Screening of crystals that contain oxygen by refractive index at 589 nm with excitons

Among 10 crystals that contain oxygen, a crystal with a refractive index at 589 nm with excitons of 2.20, within 0.01, is sought. Calculations with G0W0+BSE in VASP are carried out for one candidate after another. All calculations were performed on structures previously relaxed with r2SCAN. The candidates are listed below together with their known mean atomic mass.

```
candidate,structure,mean atomic mass (u)
MgZnO2,P4/nmm,30.42
TeSeO6,R-3,37.82
Sr3HfSnO7,I4mm,56.00
LaYAl2O6,P4/mmm,37.78
ZnO2,Pa-3,32.46
Ba2ZrHfO6,Fm-3m,64.04
HfO2,P2_1/c,70.16
ZnSiO3,R-3,28.29
LiInO2,I4_1/amd,38.44
LiScO2,I4_1/amd,20.97
```

For crystals that contain oxygen, earlier results indicate that the mean atomic mass and the refractive index at 589 nm with excitons mostly rise together. Candidates were therefore chosen on this basis. First, LiScO2 is calculated, giving a refractive index at 589 nm with excitons of 1.95. A crystal with a higher mean atomic mass is required, as the last value is too low. LiInO2, whose mean atomic mass is 38.44 u, yields 2.08. A straight line through the last two results puts the target at a mean atomic mass of about 54.57 u. Of the remaining candidates, Sr3HfSnO7 comes closest (56.00 u), and it gives 2.03. Contrary to the rule of thumb, Sr3HfSnO7 lies further from the target. The mean atomic mass alone therefore does not decide the result, and the search goes on. A crystal with a higher mean atomic mass is required, as the last value is too low. HfO2, whose mean atomic mass is 70.16 u, yields 2.20. The target 2.20 is thereby met, so this crystal was taken as the one looked for.